Here the goal is a minimum direct gap of 1.54 eV for SrTaNO2 (Pmc2_1), within 0.07 eV, and the setting to vary is thickness of a film with (010) faces. All runs use PBEsol in the unnamed plane-wave code. Runs were only possible at 5.7, 11.5, 17.2 and 23 Å, so the answer is limited to those points.

First try: 11.5 Å, which gives 1.86 eV. Since the value is too high and a single point gives no direction, I tried 23 Å next, which gives 1.40 eV. With the target bracketed by 11.5 Å and 23 Å, a run at 17.2 Å follows, giving 1.58 eV. That is within tolerance of the target, so the search stops here.